Among 9 crystals that contain tellurium, I wanted to find one with a minimum direct gap of 2.342 eV, allowing 0.060 eV. Rather than calculating all of them, I computed the minimum direct gap with HSE06+D3 in VASP 6.6.1 for one candidate after another. The candidates and their known mean atomic masses are as follows.

```
candidate    structure  mean atomic mass (u)
InBiTe3            R3m                141.32
TeH3C4          P2_1/c                 22.33
Sc2Te2S           R-3m                 75.43
Mg2In2Te2S3      P-3m1                 69.96
Bi2Sb2Te3S3         Pm                114.05
TeH5C9ClO          P-1                 17.19
W2TeSe2S          P3m1                114.21
In2Bi2Te3S3         Pm                112.66
P2Te2Se           R-3m                 79.22
```

Earlier results for crystals that contain tellurium show that those with a higher mean atomic mass mostly have a smaller minimum direct gap. I use this to guide the choice of the next candidate. The search starts with Sc2Te2S. Its minimum direct gap is 1.619 eV. Since the value falls short of the target, the next candidate should have a lower mean atomic mass. I chose TeH3C4 (22.33 u) and obtained 2.848 eV. Too high. The next choice is therefore Mg2In2Te2S3, with a higher mean atomic mass of 69.96 u. Its result is 2.373 eV. That matches the target of 2.342 eV, and the search among the crystals is complete.